Which of 9 crystals that contain silicon has a longitudinal speed of sound of 5.52 km/s, within 0.10 km/s? The longitudinal speed of sound is calculated for one candidate at a time, with PET-OMAD-S in UPET. Listed below, for each candidate, is the volume per atom as obtained in earlier calculations.

| candidate | structure | volume per atom (Å³) |
|---|---|---|
| W2SiGe3 | Amm2 | 14.52 |
| TiNb3Si2C6 | P3m1 | 12.63 |
| HfNbSi4 | F222 | 15.06 |
| HfSi2Ge3 | Cm | 19.89 |
| SnSiO4 | I-4 | 17.80 |
| SrCu2Si2 | I4/mmm | 16.83 |
| ZrPd2Si2 | I4/mmm | 15.47 |
| TaW3Si8 | P2/m | 13.61 |
| Ti3TaSi3Ge | Pm | 14.88 |

In the earlier results for crystals that contain silicon, the longitudinal speed of sound was mostly lower for crystals whose volume per atom is larger. This trend guided the order in which candidates were examined.

The first candidate is Ti3TaSi3Ge, and its longitudinal speed of sound comes out as 6.42 km/s. The last value lies above the target. Moving to a larger volume per atom, SrCu2Si2 (16.83 Å³) is calculated, and 5.56 km/s is obtained. The target 5.52 km/s is thereby met, so this crystal was taken as the one looked for.